Goal: find a crystal among 13 crystals of space group P-3m1 that contain arsenic with a Debye temperature of 288.1 K ± 7.0 K. Each candidate gets its own PET-OMat-S run in UPET.

Here is the volume per atom for each candidate, taken from earlier calculations.

| candidate | volume per atom (Å³) |
|---|---|
| VCrAs2 | 15.832 |
| MgVAsP | 17.005 |
| SrCa2As2 | 31.074 |
| Al2GaAs3 | 19.014 |
| VMnAs2 | 15.852 |
| BaCaLi2As2 | 23.942 |
| NbMnAs2 | 16.974 |
| Cs3As2I9 | 46.132 |
| AlIn2As3 | 22.035 |
| LaAl2As2 | 22.890 |
| Mg3As2 | 21.562 |
| CeAg2As2 | 22.264 |
| Nb2BiAsS4 | 20.878 |

Among crystals of space group P-3m1 that contain arsenic, a larger volume per atom has mostly gone with a lower Debye temperature in earlier results, so the search uses that as a guide.

Candidate 1 is NbMnAs2, with a Debye temperature of 400.7 K. That's too high, so next is a crystal with a larger volume per atom: SrCa2As2, at 31.074 Å³. It gives 259.4 K. That's too low, so next is a crystal with a smaller volume per atom: LaAl2As2, at 22.890 Å³. It gives 285.4 K. That is the one. Finished after three runs.